### Setting the strain along [0001] under uniaxial stress to obtain a given mean nearest-neighbour distance for CdSnP2 (R3m)

Using PET-OMAD-S in UPET, we determine the strain along [0001] under uniaxial stress at which CdSnP2 (R3m) attains a mean nearest-neighbour distance of 2.5034 Å, to within 0.0007 Å. We compute this quantity only at -1.5, -0.75, 0, +0.75 and +1.5 %.

At −1.5 %, the calculation yields 2.4900 Å. With the current value too low, we turn to 0 %, because stretching a crystal usually moves its atoms apart. This run yields 2.4977 Å.

Since the step points in the right direction but is too small, the next run is at +0.75 %. It yields 2.5006 Å. Drawing a straight line through the two latest results places the target at about +1.47 %. At the nearest setting, +1.5 %, we find 2.5034 Å. With this value inside the tolerance around the target of 2.5034 Å, the search concludes.